Matching a chosen density within a set of crystals of space group I4_1md that contain oxygen

This search goes through 9 crystals of space group I4_1md that contain oxygen looking for a density of 5.39 g/cm³ within 0.10 g/cm³. The density of each candidate comes from a separate PBEsol calculation in the unnamed code. We already have the mean atomic mass of all candidates. Here it is:

```
candidate	mean atomic mass (u)
SiGeO4	27
IrRuO4	60
GaIrO4	54
HfSnO4	60
AlIrO4	47
NbVO4	35
TiTaO4	49
ZrTiO4	34
InIrO4	62
```

Previous results for crystals of space group I4_1md that contain oxygen show density mostly increasing with mean atomic mass, so the candidates are chosen with that in mind.

Our first calculation is for SiGeO4, with a result of 5.28 g/cm³. Since we fell short, the next choice is ZrTiO4, with a higher mean atomic mass of 34 u. Its result is 4.89 g/cm³. For ZrTiO4, the value went the wrong way despite the rule of thumb. The mean atomic mass does not tell the whole story. We need to go up, so we try AlIrO4, whose mean atomic mass of 47 u is higher. The calculation gives 8.06 g/cm³. A straight line through the last two results puts the target at a mean atomic mass of about 36 u. Of the candidates left, NbVO4 comes nearest with 35 u, and it gives 5.34 g/cm³. The result lies within the tolerance, which makes this crystal the answer.